The question addressed here is which of 9 crystals of the CsCl type has a longitudinal speed of sound of 6.87 km/s, within 0.09 km/s. The longitudinal speed of sound is calculated with r2SCAN in GPAW 26.7.0 for one candidate at a time. The search can draw on the mean atomic mass, known for every candidate and set out in the table below.

```
candidate	mean atomic mass (u)
YCd	100.66
AlNi	42.84
GaPd	88.07
LaTe	133.25
SnTe	123.16
AlPd	66.70
LaIn	126.86
MgAg	66.09
InPd	110.62
```

Earlier results for crystals of the CsCl type show that those with a higher mean atomic mass mostly have a lower longitudinal speed of sound, and this trend guides the choice of candidates.

The search opens with LaIn, for which the longitudinal speed of sound comes to 3.46 km/s. The result lies below the target, so the next candidate should have a lower mean atomic mass. This is MgAg, whose mean atomic mass is 66.09 u, and it yields 4.30 km/s. This falls short of the target, and the search therefore turns to a crystal with a lower mean atomic mass, namely AlNi (42.84 u). Its result is 6.91 km/s. It follows that this is the crystal being looked for, found after three runs.